# Search over biaxial strain in the (010) plane for a target density in CdTiO3 (Pna2_1)

The question was at which biaxial strain in the (010) plane the density of CdTiO3 (Pna2_1) reaches 6.424 g/cm³, within 0.009 g/cm³. We answered it with PBEsol calculations in Quantum ESPRESSO 7.5. Calculations could be set up at -2.25, -1.5, -0.75 and 0 % and at no other settings.

We started at −0.75 %, which gave 6.364 g/cm³.

Because stretching a crystal usually lowers its density and the last result was too low, the next setting followed directly: −2.25 %. Its run gave 6.480 g/cm³.

A linear estimate from the last two runs gave about −1.53 %. At −1.5 %, the nearest available setting, the result was 6.422 g/cm³.

This was within the tolerance, so the search ended after three runs.

Below, the runs described so far are listed in the order they were carried out.

```
strain (%)	density (g/cm³)
-0.75	6.364
-2.25	6.480
-1.5	6.422
```